### Finding a target work function among films with (0001) faces

Among 12 films with (0001) faces, we look for one that reaches a work function of 4.351 eV, within 0.040 eV, calculating each candidate with PBEsol in GPAW 26.7.0. For each candidate, the mean nearest-neighbour distance is already known from earlier calculations:

| candidate | crystal structure | film | mean nearest-neighbour distance (Å) |
|---|---|---|---|
| In3Ni2(0001) | P-3m1 | 15.8 Å | 2.62 |
| Co3W(0001) | P6_3/mmc | 4.0 Å | 2.38 |
| TaSi2(0001) | P6_222 | 4.4 Å | 2.56 |
| Cu(0001) | hcp | 8.2 Å | 2.52 |
| TaAlGe(0001) | – | 9 Å, Al at the surface | 2.64 |
| Mn3Sn(0001) | P6_3/mmc | 8.5 Å | 2.52 |
| NbSi2(0001) | P6_222 | 4.4 Å | 2.54 |
| Li5Sn2(0001) | R-3m | 13.2 Å | 2.80 |
| Mn3Ir(0001) | – | 8 Å, Mn at the surface | 2.36 |
| MoSi2(0001) | P6_222 | 4.4 Å | 2.50 |
| HfCu2P2(0001) | P-3m1 | 12.2 Å | 2.32 |
| Sb2As(0001) | – | 11 Å, As at the surface | 2.84 |

To choose among the candidates, the search uses what earlier results show for films with (0001) faces, namely that a larger mean nearest-neighbour distance mostly comes with a smaller work function. A first calculation for Li5Sn2(0001) yields 3.427 eV. This is too low, so the next candidate has a smaller mean nearest-neighbour distance: MoSi2(0001), with 2.50 Å. It gives 4.320 eV. The crystal thus fulfils the condition, and the search ends after two runs.